# Finding the biaxial strain in the (001) plane that gives Si3GeC2 (Cm) a chosen volume per atom

Calculations with PBEsol, run in VASP, can tell us at which biaxial strain in the (001) plane the volume per atom of Si3GeC2 (Cm) comes to 12.72 Å³, within a tolerance of 0.02 Å³. Only the following settings can be computed: -2.4, -1.6, -0.8 and 0 %.

The first run, at 0 %, gives 12.97 Å³. The value so far is too high. Since stretching a crystal usually gives it more volume, the next setting to try is -0.8 %, on the side this points to. It gives 12.84 Å³.

The last two points, joined by a straight line, suggest about -1.54 %. So the next run is at -1.6 %, the nearest setting, with a result of 12.73 Å³. The target of 12.72 Å³ has now been reached closely enough, and the search finishes after three runs.